This search targets a c-axis lattice thermal conductivity at 300 K of 4.9 W/(m K), within 0.1 W/(m K), for LiO (P6_3/mmc), varying the pressure. All runs use PBEsol in Quantum ESPRESSO. Calculations are available only at the following settings: 0, 1.5, 3, 4.5 and 6 GPa.

Run 1 is made at 4.5 GPa and gives 6.9 W/(m K). The result exceeds the target. To establish the direction, a second run is made at 1.5 GPa. It gives 5.5 W/(m K).

A linear estimate based on the last two runs points to about 0.2 GPa, and the nearest available setting, 0 GPa, yields 4.9 W/(m K). The result agrees with the target of 4.9 W/(m K) within the tolerance, so no further runs were made.

The runs described above are given in the table below in chronological order.

| pressure (GPa) | c-axis lattice thermal conductivity at 300 K (W/(m K)) |
|---|---|
| 4.5 | 6.9 |
| 1.5 | 5.5 |
| 0 | 4.9 |